For Al3In5P4N4 (P3m1) we ask which biaxial strain in the (0001) plane gives a mean nearest-neighbour distance of 2.232 Å within 0.001 Å. The answer comes from a series of PBE calculations carried out in VASP. We can only run the calculation at the following settings: 0, +1, +2 and +3 %.

We start at +3 % and obtain 2.239 Å. The current value is too high, and since stretching a crystal usually moves its atoms apart, we choose +2 % for the next run. It yields 2.232 Å. At +2 % we get 2.232 Å, which meets the target of 2.232 Å. The search took two runs.